**Al2SbP (R3m): pressure for a specified density**

Goal: a density of 3.62 g/cm³ for Al2SbP (R3m), within 0.02 g/cm³, set by pressure. All runs are PBEsol calculations in SIESTA 5.4.2. Runs are possible only at 0, 2, 4, 6 and 8 GPa.

Run 1 is at 0 GPa: 3.44 g/cm³. The value is too low. Since pressure raises the density, the next run uses 4 GPa, which gives 3.63 g/cm³.

The result lies within the tolerance, and no further runs are needed. The interpolated setting for exactly 3.62 g/cm³ is about 3.79 GPa.